At what thickness of a film with (11-20) faces does the density of states near the Fermi level of MgHf (WC type) reach 1.34 states/eV per atom, to within 0.02 states/eV per atom? In this example we answer that question with PBE calculations in VASP 6.6.1. Only the following settings are available for the runs: 4.6, 6.1, 7.6 and 9.1 Å.

At 9.1 Å, the first run comes out at 0.81 states/eV per atom. Because the first run was already at an extreme setting and came out too low, only settings in the other direction remain. We therefore move to 6.1 Å, which gives 1.33 states/eV per atom. We have found it: 6.1 Å gives 1.33 states/eV per atom, close enough to 1.34 states/eV per atom.